The question is at which biaxial strain in the (0001) plane the in-plane stress of SnSe2 (CdI2 type) reaches 2.4 GPa, to within 0.3 GPa. We answer it by calculation with rev-vdW-DF2 in CP2K 2026.2. We should keep in mind that runs can only be made at the following settings: -3, -1.5, +1.5 and +3 %.

Starting at -1.5 %, we find -1.6 GPa.
The value so far is too low. Since more stretching needs more tensile stress, the next setting should lie on the side this indicates, and so we take +1.5 %, which gives 1.2 GPa.
Treating the last two runs as lying on a straight line, the target falls at about +2.8 %. At +3 %, the nearest available setting, we find 2.3 GPa.
This is within the tolerance, and the search is complete after three runs.